Our aim is a lattice parameter a of 5.86 Å for AlSb (zinc blende), within 0.03 Å. The setting to vary is the share of Sb replaced by As, and each run is a PET-OMat-S calculation in UPET 0.3.1. Runs can be done at 0, 25, 50, 75 and 100 %, but not at any setting in between or beyond.

The search begins at 25 %, with a result of 6.11 Å. The value is above the target, but one run alone cannot tell us which way to move. A second run at 50 % gives 5.98 Å. From a straight line through the two latest results, the target should be reached at about 73 %. Running at 75 %, the nearest option, gives 5.86 Å. That meets the target of 5.86 Å. The search is complete after three runs.